# Tuning the in-plane stress of Sc4InN5 (I4/m) by biaxial strain in the (001) plane

To find the biaxial strain in the (001) plane at which Sc4InN5 (I4/m) had an in-plane stress of 4.0 GPa, within 0.5 GPa, a series of r2SCAN calculations was run in VASP 6.6.1. The calculations were restricted to the settings -1.5, -0.75, +0.75 and +1.5 %, and no other values were accessible.

The first value obtained, at +1.5 %, was 5.6 GPa. At this stage the result was too high. It is known that more stretching needs more tensile stress, so the search moved to -0.75 %. There the value was -3.2 GPa. Drawing a straight line through the last two results placed the target near +1.09 %. The closest setting available was +0.75 %, and it gave 3.0 GPa. For +0.75 % and +1.5 %, two neighbouring settings, the results enclosed the target of 4.0 GPa without either coming within the tolerance. I therefore recorded +0.75 % as the closest, with 3.0 GPa. Along a straight line between the two results, the target was reached at about +1.04 %.

The table below collects every run from this section, in the order in which they were performed.

<table>
<tr><th>strain (%)</th><th>in-plane stress (GPa)</th></tr>
<tr><td>1.5</td><td>5.6</td></tr>
<tr><td>-0.75</td><td>-3.2</td></tr>
<tr><td>0.75</td><td>3.0</td></tr>
</table>